Calculations with HSE06 in the unnamed plane-wave code are carried out at several values of the biaxial strain in the (0001) plane until the minimum direct gap of Sc3In2N5 (R-3m) lies within 0.01 eV of 2.98 eV. Structural relaxation had been carried out earlier with PBE. Results can be obtained at -1.5, -0.75, 0, +0.75 and +1.5 % and at no other setting.

Starting at −0.75 %, one obtains 3.05 eV.

This is too high, and a single run cannot show which way to move, so a second run is made at 0 %. It gives 3.10 eV.

Drawing a straight line through the two latest results gives roughly −1.80 %. The run is made at −1.5 %, the nearest available, and returns 2.98 eV.

The result meets the target within the tolerance, and the search stops here, after three runs.